The task was to find, by calculation with r2SCAN in GPAW, the thickness of a film with (110) faces at which Si2N2O (Cmc2_1) has a band gap of 4.27 eV within 0.02 eV. Keep in mind that we can run it at 4.7, 9.4, 14.2 and 18.9 Å, and at no other setting.

I started at 14.2 Å, which gave 4.37 eV.
That is too high, and from one run alone it isn't clear which way to go, so the second run was at 9.4 Å. It gave 4.28 eV.
This result is close enough to 4.27 eV, so no further runs are needed. The search took two runs in total.